**Selecting from crystals that contain germanium by maximum zone-centre phonon frequency without LO shift**

To find a maximum zone-centre phonon frequency without LO shift of 184.49 cm⁻¹, within 30.00 cm⁻¹, among 13 crystals that contain germanium, we calculate the maximum zone-centre phonon frequency without LO shift of single candidates in turn, with MACE-MPA-0 in MACE 0.3.16. The table below lists the mean atomic mass of each candidate, which is already known.

```json
[
  {"candidate": "CsAgGe2Cl6", "structure": "P4/mmm", "mean atomic mass (u)": 59.9},
  {"candidate": "Si2GeCO8", "structure": "C2", "mean atomic mass (u)": 22.4},
  {"candidate": "GeSn", "structure": "zinc blende", "mean atomic mass (u)": 95.7},
  {"candidate": "Be2GeSnAs4", "structure": "I-4", "mean atomic mass (u)": 63.6},
  {"candidate": "ScTaGe2O6", "structure": "Fm-3m", "mean atomic mass (u)": 46.7},
  {"candidate": "RuGe2", "structure": "I4/mmm", "mean atomic mass (u)": 82.1},
  {"candidate": "MgGeO3", "structure": "Cm", "mean atomic mass (u)": 29.0},
  {"candidate": "ZrGe2O6", "structure": "C222", "mean atomic mass (u)": 36.9},
  {"candidate": "EuAlGe", "structure": "P-6m2", "mean atomic mass (u)": 83.9},
  {"candidate": "Mg2NbGeO6", "structure": "R3", "mean atomic mass (u)": 31.0},
  {"candidate": "GeSb2Se4", "structure": "I-4m2", "mean atomic mass (u)": 90.3},
  {"candidate": "Sc2Al4FeGe2", "structure": "I4/mmm", "mean atomic mass (u)": 44.3},
  {"candidate": "ZnCdGePbO6", "structure": "R3", "mean atomic mass (u)": 55.4}
]
```

Earlier results for crystals that contain germanium show that those with a higher mean atomic mass mostly have a lower maximum zone-centre phonon frequency without LO shift. We use this to guide the choice.

First we calculate MgGeO3 and find 765.25 cm⁻¹. The value lies above the target. Moving to a higher mean atomic mass, we calculate RuGe2, whose mean atomic mass is 82.1 u, and get 199.54 cm⁻¹. This crystal meets the requirement, which completes the search.